Here we search among 14 crystals that contain phosphorus for an effective hole mass of 0.206 mₑ. A result within 0.010 mₑ counts as a match. We calculate the candidates one after another with GLLB-SC in GPAW. The atomic positions and cell shapes come from an earlier relaxation with PBEsol.

The following table gives one value per candidate: its minimum direct gap, as found in earlier calculations.

```
candidate           minimum direct gap (eV)
In2AsP (P3m1)                         0.672
AlGa5P6 (P3m1)                        2.830
Al2GaAsP2 (P3m1)                      2.679
Ga2AsP (P3m1)                         1.594
Al3Ga3As4P2 (P3m1)                    1.809
MgCd2AsP (P3m1)                       0.957
Mg2PI (R-3m)                          3.151
Ga3As2P (Pmm2)                        1.579
AlInAsP (Pmm2)                        2.109
Al3GaAsP3 (Cm)                        2.786
Ca6AsPN2 (P4/mmm)                     2.329
AlBP2 (R3m)                           1.997
AlP (zinc blende)                     4.740
Al2GaIn3As3P3 (Cm)                    1.968
```

Earlier calculations on crystals that contain phosphorus show a trend that guides our choice: crystals of this kind with a larger minimum direct gap mostly have a larger effective hole mass.

1. Our first choice is Al2GaAsP2, and the calculation gives 0.320 mₑ.
2. Since the value exceeds the target, the next candidate should have a smaller minimum direct gap. The calculation for Ga2AsP, whose minimum direct gap is 1.594 eV, gives 0.205 mₑ.

We can stop here: this crystal meets the target of 0.206 mₑ.